Here 13 crystals that contain oxygen are searched for a density of 6.2 g/cm³, within 0.2 g/cm³, with one candidate at a time calculated by r2SCAN+D3(BJ) in the unnamed code. Each candidate's mean atomic mass is known beforehand and appears in the table below.

```
candidate    structure  mean atomic mass (u)
La2Hf2O7         Fd-3m                    68
Zr2HfWO8         P-4m2                    56
SnO             P4/nmm                    67
TaO2         CdI2 type                    71
HfSn3O8           Cmmm                    55
CdSnO2          P2_1/m                    66
AlGa2Ag3O6        C2/m                    49
Si2GeO6           C222                    25
ZrW2O8           P-3m1                    53
H6C14SN2OF2        P-1                    11
Ca2ZrTiO6         I4/m                    32
SrO           P6_3/mmc                    52
AlGaAg2O4         R-3m                    47
```

Among crystals that contain oxygen, a higher mean atomic mass has mostly gone with a higher density in earlier results, and this guides the search.

Calculated first, ZrW2O8 gives 5.5 g/cm³.

Next, because the value is too low, comes Zr2HfWO8, whose mean atomic mass of 56 u is higher. Its result is 8.7 g/cm³.

Since the result is too high, the next candidate has a lower mean atomic mass. This is HfSn3O8, at 55 u, and it gives 7.5 g/cm³.

The search ends here without a suitable crystal. Its guiding rule, applied to the results obtained so far, points to a mean atomic mass between 53 u and 55 u, yet no remaining candidate lies in this interval. Closest was ZrW2O8, with 5.5 g/cm³.